InCu7O4 (P2/m): solving for the biaxial strain in the (100) plane that yields a given volume per atom

At what biaxial strain in the (100) plane does InCu7O4 (P2/m) reach a volume per atom of 14.151 Å³, to within 0.020 Å³? To find out, we run MACE-MPA-0 calculations in MACE 0.3.16 at several settings. Calculations are possible at -1.5, 0, +1.5 and +3 %, and at no other settings.

Running at 0 % first, we obtain 14.244 Å³. The current result is too high. It is known that stretching a crystal usually gives it more volume, so the search continues with −1.5 %. This gives 14.141 Å³. That is close enough to 14.151 Å³, and the search ends after two runs. An interpolation between the calculated points puts exactly 14.151 Å³ at around −1.35 %.